To locate the biaxial strain in the (001) plane that brings the volume per atom of MnFeCo2Ni4 (Pmm2) to 11.4 Å³ (tolerance 0.1 Å³), we carried out a series of MACE-MPA-0 calculations with MACE 0.3.16. Calculations are available only at the following settings: -4.5, -3, -1.5 and 0 %.

At -1.5 %, the calculation gives 11.2 Å³. Because stretching a crystal usually gives it more volume, a value that is too low indicates on which side the target lies. The next run was therefore made at 0 % and yielded 11.4 Å³. The tolerance is thus satisfied, and the search terminates after two runs.